The question is which of 9 crystals of four elements has an effective electron mass of 1.225 mₑ, within 0.020 mₑ. The effective electron mass is calculated for one candidate at a time with PBEsol in VASP 6.6.1. The table below lists the minimum direct gap of each candidate, as known from earlier calculations.

```
candidate             minimum direct gap (eV)
Ti2SnPb3O9 (Cmm2)                        2.27
Sc2Al2GaN5 (R-3m)                        1.51
KAgSiO3 (C2/c)                           1.65
Mg3Cd3Te4S2 (Pm)                         0.78
Ca2BiSbO6 (C2/m)                         2.74
RbLaPdO3 (Imm2)                          0.93
NaInTeS (I2_12_12_1)                     1.56
LaSc2AlO6 (R3)                           4.28
MgZnTl2H6 (Fm-3m)                        0.77
```

Earlier results show that, for crystals of four elements, those with a larger minimum direct gap mostly have a larger effective electron mass. The choice of candidates follows this.

First up is Ti2SnPb3O9, and its effective electron mass is 0.784 mₑ. This is too low. Going to a larger minimum direct gap leads to LaSc2AlO6, at 4.28 eV, which gives 1.211 mₑ. So this is the one, and the search ends after two runs.